The aim here is to find the pressure at which Nb4P3C (Pmmm) has a mean nearest-neighbour distance of 2.3558 Å, give or take 0.0030 Å, using calculations with PET-MAD-S 1.6 in UPET. Any answer has to come from a short list, since runs are available at 0, 5, 10, 15 and 20 GPa and nowhere in between.

The opening run is made at 0 GPa and returns 2.3730 Å.

At this point the value is too high. It is well established that pressure usually brings the atoms closer together, so 10 GPa is the sensible next step. It gives 2.3395 Å.

A linear estimate from the last two runs points to roughly 5.1 GPa, so the next run is at 5 GPa, the nearest available, giving 2.3552 Å.

Close enough to the target of 2.3558 Å, that result ends the search.